**Adjustment of the volume per atom of MgTi4O8 (R-3m) through the biaxial strain in the (0001) plane**

The aim is to identify the biaxial strain in the (0001) plane for which the volume per atom of MgTi4O8 (R-3m) equals 11.76 Å³ to within 0.01 Å³. This is addressed by calculations with MACE at the MACE-MPA-0 level. The settings accessible to the calculations are restricted to 0, +0.5, +1 and +1.5 %.

The first calculation, at 0 %, gives 11.61 Å³. Because stretching a crystal usually gives it more volume, and the current value is too low, the search was moved to +1 %. There, 11.76 Å³ was obtained. Since the deviation from 11.76 Å³ is within the tolerance, this setting was accepted and the search was terminated after two runs.